# Ionisation energy of films that contain titanium: search for a target value

The aim is a crystal among 12 films that contain titanium whose ionisation energy is 6.47 eV, within 0.09 eV. The ionisation energy is obtained with PBEsol in VASP for one candidate after another.

The table lists the band gap of each candidate from earlier calculations.

```
candidate         crystal structure    film  band gap (eV)
MgTiBi2O6(11-20)                R-3  11.3 Å           1.97
TiWO4(001)                   P2_1/c   4.9 Å           0.34
MgTiIn2N4(11-20)              P-6m2   7.0 Å           0.80
Cs2TiBr2Cl4(110)               Imm2  18.0 Å           1.70
KTi2AlO6(110)                  Amm2   4.3 Å           3.23
TiTaO4(110)                  I4_1md   9.5 Å           0.17
TiRuTe(110)            half-Heusler  10.7 Å           0.26
BaTiAg2Se4(001)                I222  12.6 Å           0.72
La2MgTiO6(010)               P2_1/c   8.4 Å           3.03
HfTiO4(010)                P2_12_12   7.6 Å           2.61
Cs2TiPCl(11-20)               P-6m2   6.4 Å           0.21
TiSnS4(110)                    Imma  10.0 Å           0.84
```

For films that contain titanium, earlier results link the band gap to the ionisation energy: where the band gap is larger, the ionisation energy is mostly higher. The choice of candidates follows this. A first calculation for TiTaO4(110) yields 4.67 eV. With the value too low, the next candidate is MgTiBi2O6(11-20), with a larger band gap (1.97 eV). It yields 5.72 eV. The target lies above this value, so HfTiO4(010), at a larger band gap of 2.61 eV, is calculated next: 6.52 eV. This crystal satisfies the target, and no further candidates are needed.